Calculations with PET-OMat-S in UPET are used to find the share of Si replaced by Ga that brings the lattice parameter a of CoNi2PtSi4 (Pm) to 5.3087 Å within 0.0030 Å. Calculations are available only at the following settings: 0, 6.25, 12.5 and 25 %.

A first calculation at 12.5 % yields 5.2884 Å. The value is too low, and one run alone does not indicate the direction of change. A second run at 0 % gives 5.2526 Å. The linear estimate based on the last two runs is approximately 19.6 %. The closest setting that can be used is 25 %, and it yields 5.3076 Å. This is within the tolerance of the target, and the search ends.

The runs described above are listed below in the order in which they were made.

```json
[
  {"share replaced (%)": 12.5, "a (Å)": 5.2884},
  {"share replaced (%)": 0, "a (Å)": 5.2526},
  {"share replaced (%)": 25, "a (Å)": 5.3076}
]
```